### Screening of crystals with the Heusler structure by Fermi velocity

Among 9 crystals with the Heusler structure, the one with a Fermi velocity of 2.44 ×10⁵ m/s, within 0.20 ×10⁵ m/s, is sought. The Fermi velocity is calculated with PBEsol in VASP 6.6.1 for one candidate at a time. Values of mean nearest-neighbour distance from earlier calculations are given for each candidate in the following table.

```
candidate  mean nearest-neighbour distance (Å)
Au2PtSn                                 2.8440
TiInRh2                                 2.7078
TiNbMo2                                 2.7368
Li2AgBi                                 2.8582
MgCo2Si                                 2.4421
LiAgPd2                                 2.6698
ScGaPt2                                 2.7403
VAlCo2                                  2.4611
Ti2IrMo                                 2.6732
```

For crystals with the Heusler structure, it is known from earlier results that a larger mean nearest-neighbour distance is mostly accompanied by a higher Fermi velocity. This trend is used to select the next candidate.

The search starts with TiNbMo2, which gives 5.11 ×10⁵ m/s.

A smaller mean nearest-neighbour distance is sought in the next candidate because the last result lies above the target. This leads to VAlCo2, with 2.4611 Å, which gives 2.32 ×10⁵ m/s.

The target is thereby met within the tolerance, and this crystal is taken as the one looked for.